**Search among crystals that contain bismuth for a target density**

The task is to find which of 12 crystals that contain bismuth has a density of 4.4 g/cm³, within 0.2 g/cm³. The density is calculated for one candidate at a time, with AM05 in Quantum ESPRESSO.

For every candidate, the mean atomic mass is already known. It is given in the table below.

| candidate | structure | mean atomic mass (u) |
|---|---|---|
| Cs2TlBiCl6 | Fm-3m | 89.19 |
| ZrCoBi | half-Heusler | 119.71 |
| LiBiO3 | R-3c | 52.78 |
| KBiO3 | R-3c | 59.21 |
| Ba2TaBiO6 | Fm-3m | 76.06 |
| YV2BiO8 | I-4m2 | 43.98 |
| Al4BiAs3 | P3m1 | 67.71 |
| BaLiBi | P-6m2 | 117.75 |
| BiTe | rock salt | 168.29 |
| Au2SnBi | P-6m2 | 180.41 |
| Ca2BiI | P3m1 | 104.01 |
| BiSe | rock salt | 143.98 |

Among crystals that contain bismuth, a higher mean atomic mass mostly goes with a higher density. The search uses this to pick candidates. The search starts with Cs2TlBiCl6. The result is 3.9 g/cm³. The value is below the target. The next candidate should have a higher mean atomic mass. Ca2BiI has 104.01 u, and it gives 4.4 g/cm³. The tolerance is met. The search ends after two runs.